## Screening crystals of space group R-3m for a target elastic constant C33

The task is to find, among 12 crystals of space group R-3m, one whose elastic constant C33 is 323.11 GPa to within 10.00 GPa. Each candidate is calculated separately with PET-OMat-S in UPET.

The table below lists the mean nearest-neighbour distance of every candidate, taken from earlier calculations.

```
candidate   mean nearest-neighbour distance (Å)
Al4NiRhRu2                                2.547
Al2In2CoAu                                2.551
La4Se3                                    3.034
Bi                                        3.100
ZrNb3N4                                   2.239
HfNb4C5                                   2.257
Zr2Ru3N5                                  2.163
Y2AlAg5                                   2.930
FeNiSi4                                   2.316
TaAgN2                                    2.108
ZnSiN2                                    2.003
ZrHf3N4                                   2.261
```

The choice is guided by earlier results for crystals of space group R-3m, in which a larger mean nearest-neighbour distance mostly comes with a lower elastic constant C33.

For the first candidate, La4Se3, the calculation gives 72.26 GPa. Since the value is too low, we choose FeNiSi4, whose mean nearest-neighbour distance is smaller, at 2.316 Å. Its result is 214.92 GPa. Too low. A smaller mean nearest-neighbour distance should help, so the next candidate is ZnSiN2, with a mean nearest-neighbour distance of 2.003 Å. It gives 371.01 GPa. The linear estimate from the last two results is a mean nearest-neighbour distance of about 2.099 Å. Of the crystals left, TaAgN2, at 2.108 Å, is nearest, and it gives 376.18 GPa. Contrary to expectation, the result for TaAgN2 lies further from the target. The mean nearest-neighbour distance is only a rough guide, and we continue. Since the value is too high, we choose ZrNb3N4, whose mean nearest-neighbour distance is larger, at 2.239 Å. Its result is 319.46 GPa. This is the crystal we were looking for, so the search ends here.